**Search among crystals that contain strontium for a target longitudinal speed of sound**

Which of 9 crystals that contain strontium has a longitudinal speed of sound of 3.10 km/s, within 0.10 km/s? To answer this, we calculated the longitudinal speed of sound of the candidates one at a time, with SevenNet-l3i5 in SevenNet.

As a starting point, the volume per atom of each candidate, obtained in earlier calculations, is given in the table below.

```
candidate,structure,volume per atom (Å³)
SrPbS2O6,Pm,15.233
BaSr5GaBiO2,P4/mmm,29.097
SrHf2PbO6,Fm-3m,14.287
Sr2TiPbO6,P4mm,15.061
SrRu2PbO6,Pmn2_1,12.665
Sr3PbO,Pm-3m,28.453
Sr2SnPbO6,P4/mmm,14.870
SrZrO3,cubic perovskite,14.790
Sr2HfSnO6,P4/m,13.874
```

Earlier results for crystals that contain strontium show that those with a larger volume per atom mostly have a lower longitudinal speed of sound, and this was used to guide the choice of candidates. For SrZrO3, the first candidate, the longitudinal speed of sound turned out to be 7.26 km/s. The result was too high. We therefore chose a candidate with a larger volume per atom, Sr3PbO with 28.453 Å³, and obtained 3.23 km/s. A linear estimate from the latest two points places the target at a volume per atom of about 28.894 Å³, and BaSr5GaBiO2, whose volume per atom of 29.097 Å³ is closest among those left, gave 3.15 km/s. The search therefore stopped with this crystal as the one being looked for.